Among 15 crystals that contain tungsten, a crystal with a maximum zone-centre phonon frequency without LO shift within 30.0 cm⁻¹ of 574.2 cm⁻¹ is sought. Each candidate is calculated in turn with SevenNet-0, using SevenNet 0.13.0.

Earlier calculations give the mean nearest-neighbour distance for every candidate, as shown in the following table.

| candidate | structure | mean nearest-neighbour distance (Å) |
|---|---|---|
| Ta2WMo | Immm | 2.775 |
| TaW6 | Fmmm | 2.730 |
| TiTaW2 | F-43m | 2.784 |
| Zr2VW3 | Cmmm | 2.668 |
| TaW2Mo | P2/m | 2.744 |
| Nb2VW3 | Cmmm | 2.675 |
| TaCo6W | P4/mmm | 2.556 |
| TaWMo2N2 | P2_1/m | 2.162 |
| TaW3Si7Ge | Imm2 | 2.616 |
| K3NaW2O6 | P-3 | 2.123 |
| HfWO5 | Amm2 | 1.930 |
| TiTaW2Mo4 | R-3m | 2.717 |
| V3W | Fm-3m | 2.638 |
| HfTa2W4N7 | C2/m | 2.122 |
| WMoO6 | P4mm | 1.856 |

Among crystals that contain tungsten, a larger mean nearest-neighbour distance has mostly gone with a lower maximum zone-centre phonon frequency without LO shift in earlier results, and the search uses this as a guide.

The search begins with K3NaW2O6. Its maximum zone-centre phonon frequency without LO shift is 824.3 cm⁻¹.

Being above the target, this calls for a larger mean nearest-neighbour distance. TaCo6W, at 2.556 Å, gives 229.7 cm⁻¹.

This is too low, so a crystal with a smaller mean nearest-neighbour distance is next: TaWMo2N2, with a mean nearest-neighbour distance of 2.162 Å. It gives 591.7 cm⁻¹.

This crystal meets the target of 574.2 cm⁻¹ within the tolerance, and the search stops.